## Finding the strain along [1-100] under uniaxial stress that gives Ni4Bi3Sb (P-6m2) a chosen density

We want to know at which strain along [1-100] under uniaxial stress the density of Ni4Bi3Sb (P-6m2) comes to 11.132 g/cm³, allowing a deviation of 0.010 g/cm³. Calculations with PBEsol in VASP give the answer. You may choose only among -3, -1.5, 0, +1.5 and +3 %, since no other settings can be run.

We start at +1.5 %. This gives 11.061 g/cm³. At this point the value is too low. It is known that stretching a crystal usually lowers its density, so the search moves to 0 %. The result there is 11.112 g/cm³. The value moved toward the target, though not far enough. So we continue to -3 %, which gives 11.208 g/cm³. The target lies between the results at -3 % and 0 %, so the next run is at -1.5 %, between the two. It gives 11.161 g/cm³. Since -1.5 % and 0 % are neighbours and their results bracket 11.132 g/cm³ without either being close enough, no setting satisfies the tolerance. We report 0 % as the closest, with 11.112 g/cm³, and note that linear interpolation gives about -0.6 % for the target.

All runs described so far are summarised below, in the order in which they were performed.

```
strain (%)  density (g/cm³)
1.5                  11.061
0                    11.112
-3                   11.208
-1.5                 11.161
```